Finding the biaxial strain in the (010) plane that gives Si3Ge3N8 (C2) a chosen in-plane stress

The goal here is to find the biaxial strain in the (010) plane at which Si3Ge3N8 (C2) has an in-plane stress of 3.68 GPa, within 0.70 GPa. We answer this with PET-OMat-S, using UPET 0.3.1. The runs can only be made at the following settings: -2.4, -1.2, +1.2 and +2.4 %.

The first run, at +2.4 %, gives 7.60 GPa. We know that more stretching needs more tensile stress. With the current value too high, this points to +1.2 % as the next setting, which gives 3.87 GPa. With this result close enough to 3.68 GPa, the search ends after two runs.